# Search for the biaxial strain in the (0001) plane that gives GaInSb2 (P3m1) the wanted density

Here the question is at what biaxial strain in the (0001) plane the density of GaInSb2 (P3m1) comes to 5.535 g/cm³ within 0.020 g/cm³, and it is answered by PBEsol calculations run in VASP 6.6.1. At -2, -1, 0, +1 and +2 %, and at no other setting, runs could be performed.

A value of 5.800 g/cm³ is obtained in the first run, at -2 %.

Given that stretching a crystal usually lowers its density, and that the value so far is too high, the next setting is -1 %. It gives 5.712 g/cm³.

Next, +1 % is chosen as the available setting nearest to +1.0 %, where a straight line through the last two results meets the target. It gives 5.542 g/cm³.

The result meets the target of 5.535 g/cm³ within the tolerance, which ends the search.